### Tuning the band gap of GaS (P6_3/mmc) through the biaxial strain in the (0001) plane

The aim is to find the biaxial strain in the (0001) plane at which the band gap of GaS (P6_3/mmc) reaches 1.915 eV, within 0.004 eV. Calculations with r2SCAN+rVV10 in VASP are used to answer this. All structures used here had first been relaxed with PBE+D3(BJ). The choice is limited to -2.25, -1.5, -0.75 and 0 %, because runs were possible only at these settings.

We start at 0 %, which gives 1.795 eV. With the first run at the limit of the range and its value too low, only the settings on the far side were left to try. -0.75 % came next and gave 1.852 eV. A linear estimate from the last two runs puts the target at about -1.58 %, so the next run is at -1.5 %, the nearest setting available. It gives 1.905 eV.

Going in the same direction, the next run is at -2.25 %, since the last step was not large enough. The result is 1.916 eV. The result lies close enough to 1.915 eV to count as a match, and the search stopped here. An interpolation between the runs gives about -2.182 % as the setting for exactly 1.915 eV.